Our question: which of 11 crystals that contain titanium has a c-axis product of resistivity and mean free path of 19.777 ×10⁻¹⁶ Ω m², within 1.000 ×10⁻¹⁶ Ω m²? We calculate the c-axis product of resistivity and mean free path for one candidate at a time, with r2SCAN in the unnamed code.

Before we start, here is the Fermi velocity of each candidate, taken from earlier calculations.

| candidate | structure | mean Fermi velocity (×10⁵ m/s) |
|---|---|---|
| TiAl | P-3m1 | 3.98 |
| TiAl2Rh | P-6m2 | 3.62 |
| HfTiPC | P3m1 | 3.06 |
| TiAl2Mo | I4/mmm | 4.92 |
| TiTaSi | P3m1 | 3.88 |
| HfTiN2 | P-6m2 | 4.99 |
| HfTiGe2 | P4/mmm | 4.06 |
| TiCuIrW | P4mm | 2.70 |
| TiTaC2 | R-3m | 7.14 |
| TiAl2Ag | I-4m2 | 4.12 |
| HfTiSi2 | P4/mmm | 3.62 |

Among crystals that contain titanium, a higher Fermi velocity mostly goes with a smaller c-axis product of resistivity and mean free path. This guides our choice. First up: HfTiN2. We get a c-axis product of resistivity and mean free path of 8.513 ×10⁻¹⁶ Ω m². Since the value is too low, a crystal with a lower Fermi velocity is chosen next. This is TiAl2Ag, with 4.12 ×10⁵ m/s, and it gives 7.203 ×10⁻¹⁶ Ω m². The result for TiAl2Ag moved away from the target. This goes against the rule of thumb. So the Fermi velocity is not all that counts. We carry on. To bring the value up, the next candidate has a lower Fermi velocity: TiAl2Rh (3.62 ×10⁵ m/s). The result is 16.077 ×10⁻¹⁶ Ω m². With the result below the target, the search moved to HfTiPC, whose Fermi velocity is lower at 3.06 ×10⁵ m/s, and obtained 19.475 ×10⁻¹⁶ Ω m². This crystal is the one we were looking for.